The question is at which share of Ti replaced by Ge the density of TiO2 (P6_222) reaches 3.542 g/cm³, within 0.060 g/cm³. I answered it with PBEsol calculations in Quantum ESPRESSO 7.5. I can only run the calculations at 0, 33.3, 66.7 and 100 %, so the answer has to come from one of those settings.

At 33.3 % the first calculation gives 2.607 g/cm³. That is too low, and one run doesn't tell me which way to go, so I made a second run at 100 %. It gives 3.536 g/cm³. That meets the target within the tolerance, after two runs.